# How the mean nearest-neighbour distance of Ge (diamond) depends on share of Ge replaced by Si: status of the search

I am looking for the share of Ge replaced by Si at which the mean nearest-neighbour distance of Ge (diamond) comes to 2.4915 Å (within 0.0060 Å), using PBE in VASP 6.6.1. I have set up calculations at 0, 25, 62.5, 87.5 and 100 % only. Settings between these values are not possible.

My first calculation was at 100 %. The result is 2.3680 Å. First run: extreme setting, value too low. Remaining settings lie on one side. Run at 87.5 % gives 2.3766 Å. The change was in the right direction but too small. At 62.5 %, further along, the result is 2.3948 Å. The direction was right, but the step was too short. The next run, further on at 25 %, gives 2.4457 Å. I kept going in the same direction, to 0 %, since the last step was not large enough. This gave 2.4930 Å. This is within the tolerance, so I stopped the search after five runs. To reach exactly 2.4915 Å, the interpolated setting would be about 0.8 %.